At which biaxial strain in the (111) plane does the Fermi velocity of Cr3Ge (Cu3Au type) come to 2.75 ×10⁵ m/s, within 0.01 ×10⁵ m/s? Calculations with r2SCAN in VASP 6.6.1 answer this. Keep in mind that calculations are possible at -2.25, -1.5, -0.75 and 0 % only.

The search begins at 0 %, which gives 2.77 ×10⁵ m/s.

Since the starting setting was an extreme one and its result came out too high, the search can only move in one direction. Trying −0.75 % gives 2.75 ×10⁵ m/s.

Since this is within the tolerance, no further runs are needed. In total the search took two runs.